Target: a band gap of 4.40 eV ± 0.20 eV, among 11 crystals that contain yttrium. Each band gap is calculated individually with HSE06 in the unnamed code. All calculations start from structures relaxed with r2SCAN. The mean atomic mass of each candidate is already known:

<table>
<tr><th>candidate</th><th>mean atomic mass (u)</th></tr>
<tr><td>YPd2Ge2 (I4/mmm)</td><td>89</td></tr>
<tr><td>YN (rock salt)</td><td>51</td></tr>
<tr><td>LaYN2 (P4/mmm)</td><td>64</td></tr>
<tr><td>La3YN4 (Pm-3m)</td><td>70</td></tr>
<tr><td>LaY3N4 (Pm-3m)</td><td>58</td></tr>
<tr><td>Y3NbO7 (Cmcm)</td><td>43</td></tr>
<tr><td>YNbO4 (I4_1/a)</td><td>41</td></tr>
<tr><td>YS (rock salt)</td><td>60</td></tr>
<tr><td>YC2 (I4/mmm)</td><td>38</td></tr>
<tr><td>Y3O (P6_322)</td><td>71</td></tr>
<tr><td>YScNb2O8 (I-4)</td><td>37</td></tr>
</table>

The choice of candidate follows a trend seen in earlier results for crystals that contain yttrium: a higher mean atomic mass mostly comes with a smaller band gap. The first candidate is La3YN4, with a band gap of 0.64 eV. The value falls short. YNbO4, with a lower mean atomic mass of 41 u, is tried next and gives 5.46 eV. Since the value is too high, we choose YN, whose mean atomic mass is higher at 51 u. The result is 1.09 eV. From a linear estimate, the target lies at a mean atomic mass of about 43 u. Among the candidates left, Y3NbO7 is closest with 43 u, giving 4.36 eV. This is the crystal the search was looking for.